Among 13 crystals that contain tungsten, a crystal with a density of 7.671 g/cm³, within 0.300 g/cm³, is sought. The candidates are calculated individually with PBEsol in VASP.

The mean atomic mass of each candidate is already known and is listed below.

```
candidate,structure,mean atomic mass (u)
HfNi4W,C2/m,99.5
W3SiO8,Immm,59.0
HfTiW2Si8,Amm2,68.2
WSO6,P4mm,39.0
HfW3Se8,P1,113.5
ZnWS4,P2/c,62.9
WGe2SnO8,Cmm2,48.0
WSi2,P6_422,80.0
CoCu4IrWMo,Amm2,98.1
WMoC2,P-3m1,76.0
MgCdW2O6,Pmn2_1,60.0
Ta2W4Mo,R-3m,170.5
FeWO4,P2/c,50.6
```

For crystals that contain tungsten, previous results indicate that the density is mostly higher where the mean atomic mass is higher. The choice of candidates is guided accordingly. For the first candidate, WSO6, the density comes out as 5.410 g/cm³. Being too low, the last result points to a higher mean atomic mass. ZnWS4, with 62.9 u, is calculated next and gives 5.124 g/cm³. For ZnWS4, the result departs from the target despite the trend, which indicates that factors other than mean atomic mass play a part. The search goes on. Being too low, the last result points to a higher mean atomic mass. CoCu4IrWMo, with 98.1 u, is calculated next and gives 12.804 g/cm³. A linear estimate places the target at a mean atomic mass of about 74.6 u. The closest remaining choice, WMoC2 with 76.0 u, returns 12.204 g/cm³. The result is too high, so a crystal with a lower mean atomic mass is taken next: HfTiW2Si8, with a mean atomic mass of 68.2 u. It gives 7.887 g/cm³. This crystal therefore meets the requirement, and the search concludes after five runs.